The task is to find the biaxial strain in the (001) plane at which Au (fcc) has a density of 19.27 g/cm³, give or take 0.01 g/cm³. We use PBEsol in VASP and try one setting after another. Only -2.25, -1.5, -0.75 and 0 % are available as settings for the runs, and any answer must be chosen from among them.

A first run at 0 % gives us 19.24 g/cm³. With a value that is too low, we can use what physics tells us to pick the next setting. In this case stretching a crystal usually lowers its density, which points toward -0.75 %, and that setting gives 19.27 g/cm³. The result lies within the tolerance, which means the search is finished. Reaching 19.27 g/cm³ took two runs.